I want to know at what strain along [0001] under uniaxial stress the density of WO3 (P6/mmm) comes to 6.34 g/cm³, within 0.01 g/cm³, and I determine this from PBE calculations run in VASP 6.6.1. Only the following settings can be run: -1.5, -1, -0.5 and 0 %.

A first calculation at 0 % yields 6.25 g/cm³. It is known that stretching a crystal usually lowers its density. The value I have is too low, so I stepped to -1 % on the appropriate side and obtained 6.31 g/cm³. A straight line through the last two runs reaches the target at about -1.50 %. The nearest available setting is -1.5 %, which gives 6.33 g/cm³. The result is within tolerance of the target, so no further runs are needed. Total: three runs.